Calculations in UPET 0.3.1 with PET-OMAD-S are used here. They should find the share of Ti replaced by Hf at which TiB2 (P6/mmm) reaches a transverse speed of sound of 5.89 km/s, within 0.20 km/s. For this search, the available settings are 0, 25, 50, 75 and 100 %. Values in between cannot be calculated.

At 50 %, the first run gives 5.21 km/s. Below target. To learn which way to move, a second run is made at 75 %. It gives 4.66 km/s. A straight line through the last two runs reaches the target near 19 %. The closest available setting is 25 %. It gives 6.00 km/s. The result matches 5.89 km/s within the tolerance. We stop here.